rVV10 calculations in Quantum ESPRESSO are used to find the strain along [1-100] under uniaxial stress at which the volume per atom of W2Se3S (P3m1) equals 20.375 Å³ to within 0.010 Å³. Runs are available at -0.75, 0, +0.75 and +1.5 % and at no other settings.

At 0 %, the starting point, the calculation yields 20.468 Å³.

The value obtained so far is too high. Since stretching a crystal usually gives it more volume, the next run uses -0.75 %, which gives 20.374 Å³.

That is within the tolerance, and the search stops here, after two runs in total.

By interpolation between the runs, exactly 20.375 Å³ would fall at roughly -0.742 %.